At which thickness of a film with (0001) faces does the minimum direct gap of SiO2 (P3_221) reach 3.52 eV, within 0.01 eV? To answer this, we ran PBEsol+D3(BJ) calculations in GPAW 26.7.0. The crystal structures were relaxed with PBE before these calculations. We only have calculations at 5.5, 7.4, 9.2 and 11 Å, so those are the settings to choose from.

The search begins at 9.2 Å, with a result of 3.65 eV. This is too high. A single run can't tell us which way to move, so the next run is at 11 Å, giving 3.70 eV.

That moved away from the target, so we switch to the other side and try 7.4 Å, which gives 3.56 eV. Right direction, too small a step. A run further along, at 5.5 Å, comes out at 3.52 eV. This is close enough to the target of 3.52 eV, and the search ends after four runs.

All runs mentioned so far are collected below, in the order they were carried out.

```
thickness (Å)  minimum direct gap (eV)
9.2                               3.65
11                                3.70
7.4                               3.56
5.5                               3.52
```